The target is a density of 3.476 g/cm³ for BN (wurtzite), within 0.005 g/cm³, and the setting to find is the strain along [0001] under uniaxial stress. The runs used vdW-DF-cx in SIESTA. The setup allows runs at -1, 0, +1 and +2 % and at no other settings.

At 0 %, the first run gives 3.445 g/cm³.

The value so far is too low. Since stretching a crystal usually lowers its density, the next run was −1 %, which gave 3.475 g/cm³. This lies within the tolerance of the target, which ends the search.